### SiGe5N8 (Pm): the biaxial strain in the (001) plane that gives a chosen density

At which biaxial strain in the (001) plane does the density of SiGe5N8 (Pm) reach 4.939 g/cm³, within 0.007 g/cm³? Calculations with PBEsol in GPAW answer this. Calculations can be done at -0.8, 0, +0.8 and +1.6 % and at no other setting.

Starting at 0 %, the result is 4.892 g/cm³. It is known that stretching a crystal usually lowers its density. With the current value too low, the search continues at -0.8 %, which yields 4.938 g/cm³. This is within the tolerance, and the search ends.